Setting the biaxial strain in the (0001) plane for a given volume per atom of W4TeSe7 (P3m1)

The question is at which biaxial strain in the (0001) plane the volume per atom of W4TeSe7 (P3m1) reaches 20.4 Å³, within 0.1 Å³. It is answered by PBE+D3(BJ) calculations in the unnamed plane-wave code. The runs are restricted to -3.6, -2.4, -1.2 and 0 %.

The search is started at −3.6 %, where 19.2 Å³ results. Because stretching a crystal usually gives it more volume, a value that is too low indicates on which side the next setting should lie. The setting −1.2 % was taken and yielded 20.0 Å³. The linear estimate from the last two runs is about 0.0 %. At 0 %, the closest setting available, 20.4 Å³ is obtained. The result lies close enough to the target, and no further runs are needed. In total, three runs were made.